### Screening crystals of space group R-3m for a given mean nearest-neighbour distance

Among 12 crystals of space group R-3m, which has a mean nearest-neighbour distance of 3.0702 Å, within 0.0500 Å? To find out, we calculated the mean nearest-neighbour distance of one candidate at a time with PET-OMAD-S in UPET. For all candidates, the mean atomic mass is already known. The values are given in the following table.

<table>
<tr><th>candidate</th><th>mean atomic mass (u)</th></tr>
<tr><td>BaPb3</td><td>189.73</td></tr>
<tr><td>Zr3Al4C6</td><td>34.90</td></tr>
<tr><td>AlNi</td><td>42.84</td></tr>
<tr><td>CoCuO2</td><td>38.62</td></tr>
<tr><td>Al</td><td>26.98</td></tr>
<tr><td>RbLaSe2</td><td>95.58</td></tr>
<tr><td>RbYS2</td><td>59.62</td></tr>
<tr><td>CdSnTe2</td><td>121.58</td></tr>
<tr><td>MgS2</td><td>29.48</td></tr>
<tr><td>CdCN2</td><td>38.11</td></tr>
<tr><td>PbSnS2</td><td>97.51</td></tr>
<tr><td>TiWC2</td><td>63.93</td></tr>
</table>

In earlier results for crystals of space group R-3m, the mean atomic mass and the mean nearest-neighbour distance mostly rise together, so that a higher mean atomic mass goes with a larger mean nearest-neighbour distance. We use this to pick candidates.

The search begins with CdCN2. Its mean nearest-neighbour distance is 1.5152 Å.

The result falls short of the target, which points to a crystal with a higher mean atomic mass. For BaPb3, with 189.73 u, the value is 3.3670 Å.

Too high a value calls for a lower mean atomic mass. The next candidate is CdSnTe2, at 121.58 u, and it gives 3.0391 Å.

With this result, the crystal is identified after three runs.